At what strain along [100] under uniaxial stress does the density of BaCaTi2O6 (Imm2) come to 4.854 g/cm³, within 0.005 g/cm³? To answer this, we carried out PBE calculations with Quantum ESPRESSO. Runs could be performed only at -3, -2, -1 and 0 %.

The search begins at 0 %, with a result of 4.817 g/cm³. Our value is too low. We know that stretching a crystal usually lowers its density, so the next setting to try is -1 %, and it yields 4.854 g/cm³. The result falls within the tolerance, which completes the search after two runs.